## Finding a suitable formation energy among crystals that contain tungsten

I wanted to find out which of 10 crystals that contain tungsten had a formation energy of -0.5804 eV/atom, within 0.1000 eV/atom. The candidates were calculated one at a time with PBEsol in VASP. Before the search, the mean nearest-neighbour distance of each candidate was collected from earlier calculations:

| candidate | mean nearest-neighbour distance (Å) |
|---|---|
| AlW2C (P6_3/mmc) | 2.280 |
| ZrAlW2C4 (C2/m) | 2.161 |
| K2ZrWO6 (P4/mmm) | 2.130 |
| Nb5WMo4 (P4/mmm) | 2.766 |
| RuWP2 (Pmn2_1) | 2.429 |
| WAs2 (I4/mcm) | 2.560 |
| Sr2CaWO6 (P2_1/c) | 2.078 |
| TaFe2W (Heusler) | 2.599 |
| W2SiGeO8 (Pmmm) | 1.862 |
| NbW5 (Cmmm) | 2.725 |

Earlier results showed a trend for crystals that contain tungsten: those with a larger mean nearest-neighbour distance mostly had a higher formation energy. This guided which candidate was tried.

1. The first calculation was for ZrAlW2C4, and the result was -0.1729 eV/atom.
2. The value was too high. The next candidate therefore had a smaller mean nearest-neighbour distance: Sr2CaWO6, with 2.078 Å, which gave -2.9098 eV/atom.
3. A linear estimate based on the last two results gave a mean nearest-neighbour distance of about 2.149 Å. The closest remaining candidate, K2ZrWO6 at 2.130 Å, gave -2.5307 eV/atom.

The search was stopped because no untried candidate had a mean nearest-neighbour distance between 2.130 Å and 2.161 Å, which was the range where the results and the search rule placed the wanted crystal. The nearest value found was -0.1729 eV/atom, for ZrAlW2C4.